### Searching crystals of two elements for a chosen degree of spin polarisation near the Fermi level

To find a degree of spin polarisation near the Fermi level of 11 %, within 2 %, among 10 crystals of two elements, we evaluate the candidates one at a time with PBE in ABINIT. The following table reports the volume per atom of each candidate as known from earlier calculations.

```
candidate,structure,volume per atom (Å³)
Fe3Sb,Cu3Au type,14.374
FeCo,CsCl type,11.551
VFe,CsCl type,12.029
NbV,CsCl type,15.889
CoO,rock salt,9.545
CoCu,NiAs type,11.443
CoPd,WC type,13.449
VN,zinc blende,11.052
Co3Ir,Pmm2,11.945
FeO,rock salt,9.992
```

Among crystals of two elements, a larger volume per atom mostly goes with a lower degree of spin polarisation near the Fermi level, as earlier results show. The search uses this to pick candidates. We begin with FeO and obtain 100 %. Too high, so we pick a crystal with a larger volume per atom. The choice is NbV, at 15.889 Å³, which gives 11 %. This matches the target of 11 %, and the search stops after two runs.